**Finding the biaxial strain in the (111) plane at which CdTe (zinc blende) reaches a target density**

At which biaxial strain in the (111) plane does the density of CdTe (zinc blende) come to 5.677 g/cm³, within 0.010 g/cm³? This was determined from bond-order calculations in LAMMPS. Within this study, runs can be made at 0, +1, +2 and +3 % and at no other setting.

Starting from 0 %, we obtain 5.846 g/cm³.

At this stage the result was too high. It is known that stretching a crystal usually lowers its density, so +2 % was chosen next, giving 5.702 g/cm³.

Continuing beyond the previous setting to +3 % gives 5.631 g/cm³.

Linear interpolation between the results for the adjacent settings +2 % and +3 % reaches the target of 5.677 g/cm³ at about +2.4 %, but no available setting lies there. Both results fall outside the tolerance, and the closer one, 5.702 g/cm³, belongs to +2 %.